Finding the thickness of a film with (100) faces that gives MoSiGe (Pmn2_1) a wanted density of states near the Fermi level

Question: at what thickness of a film with (100) faces is the density of states near the Fermi level of MoSiGe (Pmn2_1) equal to 0.600 states/eV per atom, within 0.020 states/eV per atom? Method: PBE calculations with CP2K 2026.2. All structures had first been relaxed with a separate method, LDA. The choice is limited to 5, 6.7, 8.4 and 10.1 Å, the only settings at which runs can be made.

At 10.1 Å, the first result is 0.234 states/eV per atom. The first result, taken at an end of the range, was too low. That leaves settings on one side only, so we go on with 6.7 Å, which yields 0.335 states/eV per atom. The step helped but was too short. Continuing to 5 Å gives 0.589 states/eV per atom. So the answer is 5 Å, where the result is 0.589 states/eV per atom. That took three runs.